### Finding the number of layers that gives GaInSe2 (P6_3mc) a target minimum direct gap

Here I determine, with HSE06@PBE calculations in GPAW, the number of layers at which GaInSe2 (P6_3mc) has a minimum direct gap of 1.77 eV within 0.06 eV. Before these calculations, the structures were relaxed with PBE+D3(BJ). I could only run the calculations at 1, 2, 3 and 4 layers.

My first run is at 1 layer and yields 2.42 eV. At the extreme setting used first, the computed value is too high. The remaining settings lie on a single side, and 3 layers is taken next. It gives 1.42 eV. The runs at 1 layer and 3 layers lie on either side of the target, so I go to 2 layers between them and obtain 1.75 eV. This is within the tolerance, so I stopped after three runs.